Determination of the biaxial strain in the (001) plane at which LiLa2TaO6 (P2_1/c) attains a target in-plane stress

The biaxial strain in the (001) plane at which the in-plane stress of LiLa2TaO6 (P2_1/c) reaches -3.49 GPa, within 0.30 GPa, was sought by calculations at the PBEsol level with VASP. No runs can be carried out except at -2, -1, +1 and +2 %.

The first run, at +2 %, gave 2.97 GPa.

A value that is too high has been obtained up to this point. Since more stretching needs more tensile stress, the setting +1 % is selected next, and the result is 1.57 GPa.

A linear estimate from the two most recent runs gives about -2.6 %. Since -2 % is the nearest available setting, it was used. The result was -3.57 GPa.

The target of -3.49 GPa is thus met within the tolerance, and the search is ended after three runs.